Question: which of the 14 crystals of space group R-3 has a band gap of 4.04 eV, within 0.20 eV? The band gap is calculated with PBE in GPAW 26.7.0, one candidate at a time. Structural relaxation was done separately, with PBEsol.

Each candidate, with its mean atomic mass, which is already known:

| candidate | mean atomic mass (u) |
|---|---|
| HfWH2O6 | 46 |
| Li2BiSbS6 | 54 |
| HfAg2MoO6 | 59 |
| Li6InAuS4 | 40 |
| K6InAuS4 | 56 |
| KNbO3 | 36 |
| NbBiH2O6 | 40 |
| LiPF6 | 19 |
| In6MoO12 | 51 |
| CaSnO3 | 41 |
| Na6InAuS4 | 48 |
| Ag6Au | 121 |
| Sc3InO6 | 35 |
| Ga2O3 | 37 |

Earlier results for crystals of space group R-3 show that those with a higher mean atomic mass mostly have a smaller band gap. This guides the choice among the candidates.

Starting with HfAg2MoO6, the band gap comes out as 0.88 eV.

The result falls short of the target. Next: LiPF6, whose mean atomic mass is lower (19 u). Result: 7.74 eV.

The last two results, joined by a straight line, place the target near a mean atomic mass of 41 u. CaSnO3, with 41 u, comes nearest and gives 3.16 eV.

Estimate (straight line, last two results): mean atomic mass of 37 u. Remaining candidate closest to it: Ga2O3, 37 u. Result: 2.79 eV.

Against the rule of thumb, Ga2O3 moved the result away from the target. Mean atomic mass alone does not decide, and the search goes on. Since the last result is too low, the next candidate has a lower mean atomic mass: Sc3InO6, at 35 u, giving 4.01 eV.

This meets the target of 4.04 eV, so the search ends with this crystal.